Using PBEsol+D3(BJ) in SIESTA, we calculate the effective electron mass of one candidate at a time, looking among 11 crystals that contain sulfur for one that gives 0.297 mₑ within 0.010 mₑ. The geometry of each crystal comes from an earlier relaxation with PBE+D3(BJ), a separate method. The table below lists the minimum direct gap of each candidate, taken from earlier calculations.

```
candidate      structure  minimum direct gap (eV)
In8Te2Se3S3           Pm                      0.4
GaInSeS               Cm                      0.7
Ga4Te2SeS           P3m1                      0.4
As4Se3SI4             Pm                      1.1
Sn3SeS5               R3                      1.2
Sb4Se3SI4             Pm                      1.3
Ga3In9TeSe6S5       P31m                      0.5
Ga4Se3S             P3m1                      0.9
Al4Te2SeS           P3m1                      1.3
Ga3In3Se4S2           Cm                      0.5
Bi4Se3SI4             Pm                      1.5
```

Earlier results for crystals that contain sulfur show that those with a larger minimum direct gap mostly have a larger effective electron mass. We can use this to guide our choice.

We start with GaInSeS. The calculation gives 0.121 mₑ. The result is below the target. Following the rule of thumb, we move to a larger minimum direct gap and choose Sb4Se3SI4 (1.3 eV), which gives 0.301 mₑ. We are now close enough to the target of 0.297 mₑ, and this crystal is the one we wanted.